# A wanted volume per atom for Ba3ZrTi2O9 (P4/mmm), reached by changing the biaxial strain in the (001) plane

At which biaxial strain in the (001) plane does the volume per atom of Ba3ZrTi2O9 (P4/mmm) come to 12.836 Å³? The tolerance is 0.030 Å³. Runs are done with PET-OMAD-S in UPET. The available settings are -3.6, -2.4, -1.2 and 0 %. No others can be run.

At 0 %, the first calculation gives 13.282 Å³. Stretching a crystal usually gives it more volume. The value so far is too high. So -1.2 % is tried next. It gives 13.064 Å³. Drawing a straight line through the two latest runs points to about -2.5 %. So the next run is at -2.4 %, which gives 12.854 Å³. The value is within the tolerance. The target was 12.836 Å³. Runs made: three runs.